The search covers 13 crystals of space group R-3. Its aim is a transverse speed of sound of 5.690 km/s, within 0.090 km/s. Each step is one calculation with SevenNet-0 in SevenNet. The following table shows the volume per atom for each candidate. The values come from earlier calculations.

| candidate | volume per atom (Å³) |
|---|---|
| SnPbB2O6 | 12.5 |
| BePdF6 | 11.0 |
| MgGeO3 | 10.1 |
| Ta3RuO8 | 10.8 |
| MgCuO3 | 10.0 |
| CaSnO3 | 13.9 |
| Al2O3 | 9.2 |
| GePbB2O6 | 11.4 |
| SiPbB2O6 | 10.7 |
| MgTiO3 | 10.5 |
| La2AlGaO6 | 11.7 |
| SnPb6Se7 | 29.8 |
| ZrZnO3 | 12.1 |

Among crystals of space group R-3, a larger volume per atom mostly goes with a lower transverse speed of sound. This rule comes from earlier results. It is used to pick the next candidate.

Candidate one is GePbB2O6. The calculated value is 2.917 km/s. The value is too low. The search moves to a smaller volume per atom. For Al2O3, with 9.2 Å³, the result is 5.676 km/s. The crystal matches the target within the tolerance. No further candidates are needed.